The question is which of 14 crystals that contain tin has a band gap of 2.054 eV, within 0.080 eV. The band gap is calculated with r2SCAN in VASP, for one candidate at a time. The following table collects known values. It lists the formation energy of each candidate, as found in earlier calculations.

```
candidate    structure  formation energy (eV/atom)
Cu5AuSn2          Pmm2                        0.02
Ni3Sn2Bi2         C2/m                       −0.01
SnCO4             P321                       −0.80
SnPb2Te2S           Cm                       −0.44
HfGeSn2N4           Cm                       −0.47
MgZnSn4O10        Amm2                       −1.94
GeSnPb3C3         Pmm2                        1.06
Si4SnC5           Imm2                       −0.09
Ni3Cu3Sn2          R3m                       −0.02
Ni2SnBi          P-3m1                       −0.10
SnPbTeS            R3m                       −0.45
Ba3Ti2SnO9      P4/mmm                       −3.13
In2CdSnAs3P         Cc                       −0.27
Ti2SnPb3O9      P4/mmm                       −2.26
```

For crystals that contain tin, a higher formation energy mostly goes with a smaller band gap. The search uses this as a guide.

1. Ni3Cu3Sn2 is the first candidate. Its band gap is 0.000 eV.
2. Since this is too low, Ti2SnPb3O9 is chosen next. Its formation energy, −2.26 eV/atom, is lower. It gives 2.095 eV.

This crystal is the one sought. The search took two runs.